At which biaxial strain in the (001) plane does the volume per atom of FeSi (P2_13) reach 11.11 Å³, within 0.01 Å³? Calculations with SevenNet-l3i5 in SevenNet answer this. Runs could be performed at -0.8, 0, +0.8 and +1.6 % and at no other settings.

The search begins at 0 %, which gives 11.02 Å³. Here the value was too low, and stretching a crystal usually gives it more volume. The next setting chosen on that basis was +0.8 %, giving 11.08 Å³. Going further in the same direction, a run at +1.6 % gives 11.15 Å³. For the neighbouring settings +0.8 % and +1.6 %, the results fall on either side of 11.11 Å³ and both lie outside the tolerance. +0.8 % is the closer, with 11.08 Å³. A straight line between the two results meets the target at about +1.14 %.

Below, each of the runs described in this section is listed in the order in which it was made.

```
strain (%)	volume per atom (Å³)
0	11.02
0.8	11.08
1.6	11.15
```